Screening crystals of space group Pm that contain sulfur for a prescribed band gap

The question to be answered is which of 9 crystals of space group Pm that contain sulfur has a band gap of 0.79 eV, within 0.03 eV. The band gap is calculated for one candidate at a time with PBEsol+D3(BJ) in GPAW 26.7.0. The calculations were performed on structures previously relaxed with PBE+D3(BJ). Values of mean atomic mass, already available for all candidates, are listed here.

```
candidate	mean atomic mass (u)
Ga2In6Se5S3	82
Bi2Sb2TeSe3S2	109
Sn4Te5SeS2	105
Sn4TeSe5S2	88
GaIn3Se3S	85
Sn2SeS3	69
Al4Se3S	47
Al2Ga2In4Se5S3	71
Ga4Se3S	68
```

Among crystals of space group Pm that contain sulfur, a higher mean atomic mass has mostly been found to go with a smaller band gap. The choice of candidates is guided accordingly.

The search is begun with Ga2In6Se5S3, for which 0.47 eV is obtained. Since the result falls short of the target, the next candidate should have a lower mean atomic mass. Ga4Se3S is chosen (68 u), and 0.85 eV is obtained. The value lies above the target. A candidate with a higher mean atomic mass is therefore needed, and Al2Ga2In4Se5S3, with 71 u, is calculated, giving 0.81 eV. This result is within the tolerance of the target, so the search among the crystals is complete.